At what number of layers does the band gap of AuBr (P4_2/ncm) reach 1.760 eV, to within 0.020 eV? This is answered with a series of PBE+D3 calculations in GPAW. All structures were first relaxed with r2SCAN+D3(BJ) and then used unchanged in the calculations. Runs are possible at 1, 2, 3 and 4 layers and at no other setting.

The first run, at 1 layer, gives 2.213 eV. The first run used a setting at the end of the available range, and its result was too high. Only settings on one side therefore remain, and the next to try is 3 layers, which gives 1.748 eV. As this falls within the tolerance, the search is complete after two runs.